Finding the strain along [001] under uniaxial stress that gives BaTe (rock salt) a chosen mean nearest-neighbour distance

The task is to find the strain along [001] under uniaxial stress at which BaTe (rock salt) has a mean nearest-neighbour distance of 3.431 Å, within 0.001 Å. Calculations with LDA, run in GPAW, provide the answer. The available runs cover 0, +1.2, +2.4 and +3.6 % and nothing in between.

The search opens at +3.6 %, where the result is 3.427 Å. With the first run at an extreme setting already falling short, the search can move in one direction only. It continues with +1.2 % and obtains 3.434 Å. The last two results, joined by a straight line, suggest about +2.2 %. At +2.4 %, the nearest setting on offer, the value is 3.431 Å. This result falls inside the tolerance, and the search stops here.